The search is for a crystal among 10 films with (10-10) faces whose density of states near the Fermi level is 0.991 states/eV per atom, within 0.020 states/eV per atom. Candidates are calculated one at a time with PBE in Quantum ESPRESSO.

For each candidate the mean nearest-neighbour distance is already known from earlier work of this kind and appears in the table that follows.

```
candidate       crystal structure                    film  mean nearest-neighbour distance (Å)
TaW2(10-10)                 P-3m1                   7.9 Å                               2.6150
CoCu(10-10)                 P-3m1                   4.4 Å                               2.4517
Sc2Al(10-10)             P6_3/mmc                  12.7 Å                               2.8786
Hf3CN2(10-10)               P-3m1                   8.4 Å                               2.1423
ZrAl2(10-10)             P6_3/mmc                   4.6 Å                               2.7277
HfN(10-10)              NiAs type                   8.2 Å                               2.2196
ZrTa2C3(10-10)              P-3m1                   5.6 Å                               2.0440
NiCu2Ag(10-10)              P-3m1                   9.2 Å                               2.5148
TaN(10-10)                  P-62m                   6.0 Å                               1.9833
Zr2NbN3(10-10)                  –  8 Å, Nb at the surface                               2.2127
```

Previous results for films with (10-10) faces show mean nearest-neighbour distance and density of states near the Fermi level rising mostly together, those with a larger mean nearest-neighbour distance having a higher density of states near the Fermi level. This guides the selection.

1. ZrTa2C3(10-10) is taken first, with a result of 0.543 states/eV per atom.
2. To raise the value, a crystal with a larger mean nearest-neighbour distance is needed. TaW2(10-10), with 2.6150 Å, gives 0.977 states/eV per atom.

This crystal is therefore the one sought, and the search ends.